Crystals of four elements screened for volume per atom

Among 10 crystals of four elements, I searched for one with a volume per atom of 12.4 Å³, within 0.2 Å³. The calculations used PBEsol in VASP, one candidate per run.

Each candidate's mean atomic mass is already available. I list them below.

```
candidate,structure,mean atomic mass (u)
HfV5CN5,P3m1,42.94
Sc2TeSeO,R3m,62.50
Nb2CrWN4,Amm2,59.71
HfTiSn2O6,I4mm,55.98
SiGe3Sn2N8,Cm,42.53
LaScNiO4,I4mm,43.79
LaTi2SbO6,Cm,45.24
InCuSn2O6,Pmm2,51.18
AlB6Sb3N4,Cm,36.65
Hf2Ti2CN,P2,79.79
```

Among crystals of four elements, a higher mean atomic mass mostly goes with a larger volume per atom. That is what earlier results show. It guided my choice here.

The search began with LaScNiO4. That gives 11.6 Å³.

This falls short. LaTi2SbO6 has a higher mean atomic mass, 45.24 u, so I tried it next. It gives 12.3 Å³.

This is the one. The search among the crystals stops here.